Among 8 crystals that contain tin, we looked for a crystal with a formation energy of -0.54 eV/atom, within 0.10 eV/atom. Each candidate was calculated separately with vdW-DF-C09 in SIESTA.

The volume per atom of each candidate was already known from earlier calculations and is listed below.

```
candidate	volume per atom (Å³)
TaSnSe4 (P2/m)	24.58
GeSnS2 (P1)	22.06
TaPt2SnTe8 (P2/m)	27.65
BaAl2SnO6 (P4/mmm)	10.91
ZrCo2Sn (Heusler)	15.05
SnPb (Cm)	38.87
Ca2TiSnO6 (P4/mmm)	12.35
MgSnO2 (P4mm)	16.84
```

Previous results for crystals that contain tin pointed to a higher formation energy in those with a larger volume per atom, and this served as the guide for the search.

The search began with TaPt2SnTe8. Its formation energy was calculated as -0.16 eV/atom. Because the last result was too high, TaSnSe4, with a smaller volume per atom of 24.58 Å³, was calculated next and gave -0.57 eV/atom. With this result close enough to -0.54 eV/atom, the search among the crystals was complete.